Which of 11 crystals of two elements has a transverse speed of sound of 4.3 km/s, within 0.1 km/s? Candidates are calculated one by one with r2SCAN in VASP. Volume per atom of the candidates, from earlier calculations:

| candidate | structure | volume per atom (Å³) |
|---|---|---|
| V2Al | I4/mmm | 14.03 |
| SrHg2 | P6/mmm | 28.89 |
| YAl2 | cubic Laves | 20.16 |
| InAs | wurtzite | 28.49 |
| ZrW2 | cubic Laves | 18.55 |
| Ge3Sn | P-4m2 | 25.82 |
| Pd3Ru | Cu3Au type | 14.56 |
| AcLa | P4/mmm | 41.51 |
| MnSe | zinc blende | 26.00 |
| In2Pd | antifluorite | 21.88 |
| ZrIr3 | Cu3Au type | 15.53 |

Guide for the selection: in earlier results for crystals of two elements, volumes per atom and transverse speeds of sound mostly move in opposite directions.

ZrW2 is run first and gives 2.6 km/s.

Result too low. Next candidate V2Al, volume per atom 14.03 Å³, smaller than before. Result 4.4 km/s.

The result is close enough to 4.3 km/s, so this crystal is the one. Search finished.